**Worked example: a target minimum direct gap among crystals that contain arsenic**

Find, among 10 crystals that contain arsenic, one with a minimum direct gap of 1.17 eV within 0.10 eV. Each candidate is calculated in turn with PBE0 in VASP 6.6.1. The structures had been relaxed beforehand with a different method, PBE. The table below lists the mean atomic mass of each candidate, known in advance.

```
candidate,structure,mean atomic mass (u)
Al3As2P,I-4m2,43.63
Al2AsP,R3m,39.96
In2SbAs,P3m1,106.58
Al2Ga3As5,I-4m2,63.77
In2AsP,P3m1,83.88
B2SbAs,P3m1,54.58
Ga2SbAs,P3m1,84.03
Al2SbAs,P3m1,62.66
Ga2AsP,P-4m2,61.34
Al3In2Sb4As,Imm2,87.25
```

Use the trend found earlier for crystals that contain arsenic: a higher mean atomic mass mostly means a smaller minimum direct gap.

The search begins with B2SbAs, giving 2.45 eV. This is too high, so a crystal with a higher mean atomic mass comes next: In2AsP, with a mean atomic mass of 83.88 u. It gives 1.24 eV. The search ends here: this crystal is the one sought, after two runs.